At which biaxial strain in the (0001) plane does the volume per atom of TaWSiC (R3m) reach 13.476 Å³, within 0.020 Å³? We answer this with calculations using PET-MAD-S 1.6 in UPET. The available settings are -2, -1, 0, +1 and +2 %. Values between them cannot be run.

The first run, at 0 %, gives 13.336 Å³.

The next run uses +2 % and gives 13.606 Å³. This choice follows from two facts: the value so far is too low, and stretching a crystal usually gives it more volume.

The linear estimate from the last two runs is about +1.0 %. At +1 %, the nearest available setting, the result is 13.488 Å³.

The run at +1 % gives 13.488 Å³ and meets the target. In total, three runs were made.